# Selecting among crystals of three elements by volume per atom

Goal: a volume per atom of 10.85 Å³, within 0.80 Å³, among 12 crystals of three elements. Candidates are calculated singly with r2SCAN+SOC in the unnamed code. The mean atomic mass of each candidate is already known and is listed below.

```
candidate         structure  mean atomic mass (u)
B2PN                   P3m1                 16.65
HgPbS2                P-4m2                117.98
PdIrGe2              P2_1/c                110.97
MgCuSn         half-Heusler                 68.85
TaNbN2                 Pmma                 75.47
Y2InPb5              I4/mmm                166.08
AlBiO3     cubic perovskite                 56.79
Cd2SnO4                Pbam                 58.22
Lu2BiP               P4/nmm                147.47
BaCuSn3                I4mm                111.40
HfTaMo4                Cmmm                123.87
KCdSb                P4/nmm                 91.09
```

Earlier results for crystals of three elements show that those with a higher mean atomic mass mostly have a larger volume per atom. This guides the choice of the next candidate. Starting with HfTaMo4, the volume per atom comes out as 16.74 Å³. Above the target: the next choice is KCdSb, with a lower mean atomic mass of 91.09 u, giving 32.24 Å³. The result for KCdSb moved away from the target, against the rule of thumb. So the mean atomic mass is not all that counts, and the search goes on. We are too high. A crystal with a lower mean atomic mass should help. B2PN has 16.65 u and gives 8.79 Å³. Below the target: the next choice is AlBiO3, with a higher mean atomic mass of 56.79 u, giving 10.64 Å³. This is the crystal sought. It was found after four runs.